For TaAlO4 (I4_1md), the biaxial strain in the (001) plane is sought that brings the mean nearest-neighbour distance to 1.9110 Å, within 0.0008 Å, using PET-OMat-S calculations in UPET 0.3.1. Only the settings -1.5, 0, +1.5 and +3 % can be computed.

The search starts at 0 %, which gives 1.9185 Å.

So far the result is too high. Because stretching a crystal usually moves its atoms apart, the search moves to −1.5 %. The result there is 1.9115 Å.

The value falls within the tolerance, and no further runs are needed.